# Pressure required for a given lattice parameter c of Si3P4 (P6_3/m)

Question: at which pressure does the lattice parameter c of Si3P4 (P6_3/m) reach 3.6392 Å, within 0.0030 Å? Calculations with PBE in VASP 6.6.1 are used to answer it. The available settings are restricted to 0, 1, 2, 3 and 4 GPa.

A first calculation at 0 GPa gives 3.6770 Å.

With the result too high, the search turns to the side indicated by physics: pressure usually shortens the lattice parameters. Accordingly, 2 GPa is run next and returns 3.6502 Å.

By a linear estimate through the last two points, the target lies at about 2.8 GPa. The next run uses 3 GPa and yields 3.6380 Å.

This meets the target of 3.6392 Å within the tolerance, and the search is complete after three runs.